Reaching a target maximum zone-centre vibration frequency in Ge2SnO6 (C2) by varying the share of O replaced by S

Which share of O replaced by S gives Ge2SnO6 (C2) a maximum zone-centre vibration frequency of 655.46 cm⁻¹, within 20.00 cm⁻¹? We find out by calculation with MACE-MPA-0+D3(BJ) in MACE. Only the settings 33.3, 66.7, 83.3 and 100 % are open to us.

The first run, at 66.7 %, gives 720.60 cm⁻¹. Too high so far. We cannot yet tell which way to move. The second run, at 100 %, yields 367.76 cm⁻¹. The results at 66.7 % and 100 % bracket the target. We try 83.3 %, which lies between them. The result is 669.05 cm⁻¹. That result is close enough to the target of 655.46 cm⁻¹. The search stops here. An interpolation between runs places exactly 655.46 cm⁻¹ at about 84.1 %.

For reference, the next table gathers all of these runs in the order in which they were done.

```
share replaced (%)  max. vibration at Γ (cm⁻¹)
66.7                                    720.60
100                                     367.76
83.3                                    669.05
```